This search aimed to find the share of Nb replaced by Ti that brings the lattice parameter a of ZrNbN2 (P4/mmm) to 4.521 Å, within 0.004 Å. All runs used SevenNet-0 in SevenNet 0.13.0. Calculations could be set up at 0, 33.3, 66.7 and 100 % and at no other settings.

Starting at 66.7 %, we obtained 4.495 Å. Because the value was too low and one run gave no direction, we made a second run at 0 %. It came out at 4.541 Å. From a linear estimate through the last two runs, the target lay at about 29 %. We ran the nearest available setting, 33.3 %, and got 4.522 Å. This was within the tolerance, so the search ended after three runs.